**Share of Cu replaced by Ag and the density of Y2ScCu3O6 (C2/m)**

The question here is at which share of Cu replaced by Ag the density of Y2ScCu3O6 (C2/m) comes within 0.04 g/cm³ of 5.55 g/cm³. I answered it with PBEsol calculations in the unnamed plane-wave code. Calculations are possible at 0, 33.3, 66.7 and 100 % only, and at no other setting.

My first run was at 100 %, and the result is 5.83 g/cm³.

My first run used a setting at one end of the range, and its value came out too high. That leaves only the settings on one side, so I ran 66.7 % next. It gives 5.56 g/cm³.

I stopped here: 66.7 % gives 5.56 g/cm³, which meets the target.